Among 14 crystals of space group Pm that contain oxygen, we are looking for one whose band gap is 1.2 eV, to within 0.1 eV. Each candidate is calculated in turn with PBE in GPAW 26.7.0.

Earlier calculations provide the formation energy of every candidate, as listed here.

```
candidate      formation energy (eV/atom)
HfTi2VO8                            -2.89
ZnCdCu2O4                           -0.73
MgMnTeO                             -0.92
KScHfSnO6                           -2.51
SrZrTiPbO6                          -2.78
Ta3NbAs4O20                         -1.97
Mg2ZnCdSn4O12                       -1.71
CuSnO2                              -0.83
Zn3CdO4                             -1.29
Al3InO6                             -2.36
YAuH2O4                             -1.34
TaNbO5                              -2.74
MgCdCu2O4                           -1.02
BaSr3Zr4O12                         -3.29
```

When choosing among crystals of space group Pm that contain oxygen, it helps that a higher formation energy has mostly gone with a smaller band gap in earlier results for such crystals. We let this guide the search.

We begin with CuSnO2, which gives 0.0 eV. Too low. The next candidate should have a lower formation energy, so we pick Mg2ZnCdSn4O12, with -1.71 eV/atom, and get 1.4 eV. Joining the last two results with a straight line points to a formation energy of about -1.58 eV/atom. Among the remaining crystals, YAuH2O4 is closest with -1.34 eV/atom. It yields 0.0 eV. Here the search stops. If we follow the rule that guided it and take the results so far into account, the wanted crystal should have a formation energy no lower than -1.71 eV/atom and no higher than -1.34 eV/atom. No untried candidate lies in that interval. Our closest result was for Mg2ZnCdSn4O12, which gave 1.4 eV.